For Al4CoRh2Ru (P4mm), we look for the thickness of a film with (110) faces that brings the density of states near the Fermi level to 0.577 states/eV per atom, allowing a deviation of 0.020 states/eV per atom, and we do so by running r2SCAN calculations in VASP 6.6.1. The crystal structures used here had been relaxed beforehand with PBEsol. We should keep in mind that runs are possible only at 4.2, 6.2, 8.3 and 10.4 Å.

Starting at 8.3 Å, we obtain 0.523 states/eV per atom. This is too low, and a single run does not tell us which way to move, so we make a second run at 10.4 Å. It gives 0.481 states/eV per atom. Having gone the wrong way with the last step, we now run at 6.2 Å, on the other side, and obtain 0.575 states/eV per atom. That falls within the tolerance, so no further runs are needed, and the search is complete after three runs.